### The search for a specified Debye temperature among crystals that contain hafnium

Among 10 crystals that contain hafnium, we seek one with a Debye temperature of 308 K (within 7 K). Candidates are calculated singly, with CHGNet 0.3.0 in the chgnet package, until one meets this. Earlier calculations give the volume per atom for every candidate, as set out in the following table.

\begin{tabular}{lrr}
\hline
candidate & structure & volume per atom (Å³) \\
\hline
HfCo2 & cubic Laves & 13.492 \\
HfTi2VO8 & Pmmm & 11.099 \\
Hf2TiNbO8 & Cm & 14.026 \\
Hf2WSiO8 & P2 & 11.197 \\
Hf2CN & P4/mmm & 12.091 \\
ZrHfGe2O8 & C222 & 12.783 \\
Hf4C3N & Pm-3m & 12.321 \\
HfTiNi2O6 & R3 & 10.942 \\
HfVO4 & Pmn2\_1 & 13.020 \\
HfGeO4 & Pmn2\_1 & 11.203 \\
\hline
\end{tabular}

Earlier results for crystals that contain hafnium show that those with a larger volume per atom mostly have a lower Debye temperature. This guides the choice of the next candidate. Starting with ZrHfGe2O8, we obtain a Debye temperature of 381 K. The result is above the target. We therefore move to a larger volume per atom and take HfCo2 (13.492 Å³), which gives 236 K. The last two results, taken on a straight line, point to a volume per atom of about 13.140 Å³. We therefore take HfVO4, whose volume per atom of 13.020 Å³ is nearest, and obtain 312 K. That matches the target, 308 K, and the search ends here.